## Matching a target minimum optical phonon frequency within crystals of space group R3m

The search looks among 11 crystals of space group R3m for one with a minimum optical phonon frequency of 64.69 cm⁻¹, to within 4.00 cm⁻¹. Candidates are calculated one after the other with PET-OMat-S in UPET 0.3.1. The following values of bulk modulus come from earlier calculations on the candidates.

```
candidate    bulk modulus (GPa)
TiSi4C5                     192
Nb3V3Fe2                    186
MnCuTeSe                     65
BaNiIr2                      88
AuSnTeSe                     55
HfTiN2                      189
Co2PdRuSi8                  141
Al2Cu2Pt                    126
Al2Ga3As2P3                  71
AlIn3BiAs3                   44
Zn2AuPtGe2                   93
```

Among crystals of space group R3m, a higher bulk modulus has mostly gone with a higher minimum optical phonon frequency in earlier results, and the search uses this as a guide.

Starting with TiSi4C5, the minimum optical phonon frequency comes out at 110.65 cm⁻¹. That is too high, so a crystal with a lower bulk modulus comes next: Al2Cu2Pt, whose bulk modulus is 126 GPa. It gives 62.62 cm⁻¹. With this result the target is met, and the search among the crystals is complete.